The aim is to identify the pressure for which the lattice parameter c of GeC (P6_3/mmc) equals 7.0531 Å to within 0.0200 Å. This is addressed by calculations with VASP 6.6.1 at the r2SCAN+D3(BJ) level. The set of settings for which runs are possible is limited to 0, 0.5, 1, 1.5 and 2 GPa.

The search is started at 0 GPa, which yields 7.2437 Å. Because pressure usually shortens the lattice parameters, and the current value is too high, the search was moved to 1 GPa. There, 7.0404 Å was obtained. The target value, 7.0531 Å, is thus reached within the tolerance, and the search was stopped.